The aim is to find, among 13 crystals of space group P4/mmm, a crystal whose density of states near the Fermi level comes to 0.62 states/eV per atom within 0.03 states/eV per atom. The density of states near the Fermi level of one candidate at a time is calculated with PBEsol+SOC in FLEUR. The crystal structures used here had already been relaxed with PBEsol before these calculations were run. Each candidate's mean atomic mass was already known, and these values are collected below.

| candidate | mean atomic mass (u) |
|---|---|
| Zr2CN | 52.12 |
| LiInO | 45.92 |
| TaAl2W | 104.69 |
| TiTaAl2 | 70.70 |
| TiVSi2 | 38.74 |
| TiVC2 | 30.71 |
| Cu2RuMo | 81.03 |
| InAgO | 79.56 |
| Zr2CuPt | 110.27 |
| Zr2AgPt | 121.35 |
| ZrTaAl2 | 81.53 |
| InAuO | 109.26 |
| Zr2NiPt | 109.06 |

In earlier results for crystals of space group P4/mmm, a higher density of states near the Fermi level mostly appears together with a higher mean atomic mass, and the search used this relation to decide which candidates to calculate.

1. The search begins with Zr2NiPt, and the calculation gives 1.11 states/eV per atom.
2. The result is too high. A crystal with a lower mean atomic mass is chosen next, namely Zr2CN, with 52.12 u, and the calculation gives 0.25 states/eV per atom.
3. From a straight line through the previous two points, the target should correspond to a mean atomic mass of about 76.62 u. The candidate nearest to this is InAgO, with 79.56 u, which gives 0.19 states/eV per atom.
4. Contrary to the rule of thumb, InAgO took the value further from the target. The mean atomic mass evidently does not decide the outcome by itself, and the search goes on. Since the value lies below the target, the search moves to a higher mean atomic mass and takes TaAl2W (104.69 u), which yields 0.63 states/eV per atom.

This crystal is therefore the one the search was looking for, found after four runs.